### Tuning the electron affinity of SrS (rock salt) by changing the thickness of a film with (001) faces

For SrS (rock salt), we looked for the thickness of a film with (001) faces at which the electron affinity was 2.297 eV, give or take 0.008 eV. We ran PBEsol in ABINIT 10.8.3 at one setting after another. Before these calculations, the crystal structures had been relaxed with LDA. We restricted ourselves to 8.9, 11.8, 14.8 and 17.7 Å, because no calculations could be carried out at any other setting.

We started at 17.7 Å and got 2.320 eV.
We had started at one end of the range, and the result there was already too high. Because no setting lay further out on that side, the search could only continue in the other direction. The next run used 14.8 Å and returned 2.292 eV.
That result fell within the tolerance of the target, and we ended the search after two runs.